Finding a crystal with a chosen formation energy among crystals of space group Immm that contain nickel

The search covers 11 crystals of space group Immm that contain nickel. Its aim is a formation energy of -0.293 eV/atom, within 0.030 eV/atom. Each step is one calculation with LDA in VASP.

The mean nearest-neighbour distance of every candidate is known from earlier calculations. It is listed below.

```
candidate,mean nearest-neighbour distance (Å)
NiIr2Si6,2.3611
CoNi2O3,2.0145
NiIr2,2.5854
CoNi2Si6,2.2907
Co2NiSi6,2.2856
NiCu2,2.4533
NiRu2,2.5673
VNi2,2.4621
NiRu2Si6,2.3184
Nb2NiSi2,2.3978
NiPd2Si6,2.3651
```

The choice of candidate follows a rule for crystals of space group Immm that contain nickel. In earlier results, a larger mean nearest-neighbour distance mostly came with a higher formation energy.

The calculation for NiRu2 comes first. Its formation energy is 0.061 eV/atom.

The value is too high. The search moves to a smaller mean nearest-neighbour distance. For Nb2NiSi2, with 2.3978 Å, the result is -0.779 eV/atom.

If the last two results are joined by a straight line, the target corresponds to a mean nearest-neighbour distance of roughly 2.4959 Å. Among those not yet calculated, VNi2 (2.4621 Å) is nearest, and the result is -0.282 eV/atom.

This result meets the target of -0.293 eV/atom. The search ends with this crystal.